Which of 10 crystals that contain aluminium reaches an effective hole mass of 0.98 mₑ within 0.04 mₑ? We answer this by calculating each candidate in turn with PBE in GPAW. A relaxation with PBEsol precedes these calculations and fixes the structures. Earlier calculations give the band gap of each candidate, as the table lists.

<table>
<tr><th>candidate</th><th>band gap (eV)</th></tr>
<tr><td>AlInS3 (R3c)</td><td>1.662</td></tr>
<tr><td>LuAlO3 (P-3m1)</td><td>3.183</td></tr>
<tr><td>YAlGa2P4 (Pm)</td><td>0.946</td></tr>
<tr><td>LuAl2GaO6 (R3)</td><td>3.973</td></tr>
<tr><td>Al3Ga3As4P2 (P3m1)</td><td>1.110</td></tr>
<tr><td>Al3GaInAs2P3 (Pm)</td><td>1.015</td></tr>
<tr><td>Al3GaSb2As2 (Cmm2)</td><td>0.484</td></tr>
<tr><td>Sc2AlGa3N6 (P3m1)</td><td>1.399</td></tr>
<tr><td>BaHfAl2O6 (R32)</td><td>3.257</td></tr>
<tr><td>Al3InSbAs3 (Cm)</td><td>0.676</td></tr>
</table>

Among crystals that contain aluminium, a larger band gap mostly goes with a larger effective hole mass, according to earlier results. The search uses this to pick the next candidate. The first candidate is Al3GaSb2As2, and its effective hole mass comes out as 0.17 mₑ. Too low. The next candidate, Sc2AlGa3N6, has a larger band gap (1.399 eV) and yields 0.69 mₑ. From a linear estimate, the target lies at a band gap of about 1.909 eV. Among the candidates left, AlInS3 is closest with 1.662 eV, giving 0.67 mₑ. Contrary to the rule of thumb, AlInS3 takes the value further from the target. The band gap alone does not decide the outcome, and we continue. Since the value lies below the target, we choose a larger band gap and calculate LuAlO3 (3.183 eV), which gives 0.98 mₑ. That matches the target of 0.98 mₑ, and the search stops after four runs.